The task is to pick out, from 9 crystals that contain mercury, one that has an effective hole mass of 0.132 mₑ within 0.030 mₑ. We calculate the effective hole mass for a single candidate at a time with r2SCAN, run in the unnamed plane-wave code. The minimum direct gap of each candidate is already known from earlier calculations, and the table below lists it.

<table>
<tr><th>candidate</th><th>structure</th><th>minimum direct gap (eV)</th></tr>
<tr><td>CdHg2S3</td><td>Imm2</td><td>0.34</td></tr>
<tr><td>HgPbS2</td><td>I4/mcm</td><td>0.46</td></tr>
<tr><td>Hg6TeSe3S2</td><td>P2</td><td>0.91</td></tr>
<tr><td>Zn2HgSe3</td><td>P1</td><td>0.90</td></tr>
<tr><td>CdHgSnSe3</td><td>P3m1</td><td>0.85</td></tr>
<tr><td>Mg2CdHg3O6</td><td>C2/m</td><td>2.04</td></tr>
<tr><td>Mg2Zn2HgSe5</td><td>I-4m2</td><td>1.41</td></tr>
<tr><td>Cd4HgTe4Se</td><td>Imm2</td><td>0.62</td></tr>
<tr><td>GaInHgTe4</td><td>I-4</td><td>1.05</td></tr>
</table>

For crystals that contain mercury, earlier results suggest that a larger minimum direct gap usually goes together with a larger effective hole mass. This gives us a useful hint about which candidate to try next.

1. Our first choice is HgPbS2. Its effective hole mass turns out to be 0.386 mₑ.
2. This is too high, so we next try a crystal with a smaller minimum direct gap: CdHg2S3, whose minimum direct gap is 0.34 eV. It gives 0.124 mₑ.

This crystal therefore meets the target of 0.132 mₑ within the tolerance, and the search stops after two runs.